The aim was to find the biaxial strain in the (11-20) plane at which W3MoO12 (R-3) attained a density of 6.34 g/cm³ within 0.01 g/cm³. Calculations were performed with PBE in VASP. Only the settings -1, 0, +1 and +2 % were available for the calculations.

We started at +1 % and obtained 6.12 g/cm³. The value obtained so far was too low. Since stretching a crystal usually lowers its density, the search moved to 0 %, which gave 6.20 g/cm³.

Drawing a straight line through the last two points gave an estimate of about -1.7 %. The nearest available setting was -1 %, which gave 6.33 g/cm³. This met the target of 6.34 g/cm³ within the tolerance, completing the search after three runs.

All runs described above are listed below in the order in which they were carried out.

| strain (%) | density (g/cm³) |
|---|---|
| 1 | 6.12 |
| 0 | 6.20 |
| -1 | 6.33 |